**Selecting one of the point defects in crystals that contain gallium by its maximum gap near the Fermi level**

The question is which of 8 point defects in crystals that contain gallium reaches a maximum gap near the Fermi level of 0.557 eV to within 0.040 eV. Candidates are calculated one after another with PBE+D3 in GPAW 26.7.0.

For each candidate, the change in volume per atom is already available from previous calculations, as follows.

```
candidate	crystal structure	defect	change in volume (%)
Ga2AsP	R3m	14.3% Te	2.8
GaAlP2	R3m	25% Ge	0.7
GaAlN2	R-3m	12.5% C	1.8
AlGa2N3	P3m1	S-doped, cell of 24 atoms	5.6
Ga4AsP3	R-3m	Si-doped, cell of 32 atoms	-0.4
GaN	wurtzite	P-doped, cell of 36 atoms	3.4
GaP	zinc blende	Pb-doped, cell of 32 atoms	2.8
Ga2SeS	R3m	12.5% Cd	0.8
```

The choice is guided by earlier results for point defects in crystals that contain gallium: in most of them, a larger change in volume per atom is accompanied by a larger maximum gap near the Fermi level. Candidate 1: Pb-doped GaP. Result: 0.836 eV. Too high. Moving to a smaller change in volume per atom, the search takes GaAlN2 with 12.5% C, whose change in volume per atom is 1.8 %, and obtains 1.430 eV. Against the rule of thumb, GaAlN2 with 12.5% C lies further from the target than before. The change in volume per atom evidently does not decide the matter alone, and the search goes on. Since the value lies above the target, Si-doped Ga4AsP3 is chosen for its smaller change in volume per atom of -0.4 %. Its result is 0.327 eV. Estimate (straight line through the last two results): change in volume per atom about 0.1 %. Nearest remaining: GaAlP2 with 25% Ge (0.7 %). Result: 0.541 eV. This crystal is therefore the one sought, and no further candidates are examined.